The aim is to find the strain along [0001] under uniaxial stress giving NaRuO2 (R-3m) a minimum optical phonon frequency of 204 cm⁻¹, accurate to 1 cm⁻¹. Each run is a PET-OMat-S+D3(BJ) calculation in UPET 0.3.1. We can run calculations at -4.5, -3, -1.5 and 0 % and at no other settings.

A first calculation at 0 % yields 181 cm⁻¹.

With the first run at the end of the available range and its result too low, the search can only move one way. Next is -1.5 %, which gives 186 cm⁻¹.

That was a move in the right direction, though not far enough, so we go on to -3 %, which gives 195 cm⁻¹.

A straight line through the last two runs reaches the target at about -4.5 %. The nearest available setting is -4.5 %, which gives 204 cm⁻¹.

This meets the target of 204 cm⁻¹ within the tolerance, so no further runs are needed.